Finding a crystal with a given longitudinal speed of sound among crystals of space group P2_13

The task: find one of 8 crystals of space group P2_13 whose longitudinal speed of sound is 3.20 km/s, within 0.20 km/s. We calculate candidates one by one with PET-OMat-S in UPET.

Earlier calculations give the volume per atom of each candidate. The table lists them.

```json
[
  {"candidate": "RhSi", "volume per atom (Å³)": 13.1},
  {"candidate": "AuSnSb", "volume per atom (Å³)": 25.7},
  {"candidate": "BaPtBi", "volume per atom (Å³)": 33.2},
  {"candidate": "NiSi", "volume per atom (Å³)": 11.4},
  {"candidate": "AlPt", "volume per atom (Å³)": 14.8},
  {"candidate": "RuSi", "volume per atom (Å³)": 13.3},
  {"candidate": "FeSi", "volume per atom (Å³)": 11.0},
  {"candidate": "CoSi", "volume per atom (Å³)": 10.9}
]
```

The choice follows a trend from earlier results for crystals of space group P2_13: a larger volume per atom mostly comes with a lower longitudinal speed of sound.

The search begins with NiSi, at a longitudinal speed of sound of 6.07 km/s. The result lies above the target. The next candidate needs a larger volume per atom. We take AuSnSb (25.7 Å³) and get 3.14 km/s. So this crystal is the one we want. The search ends.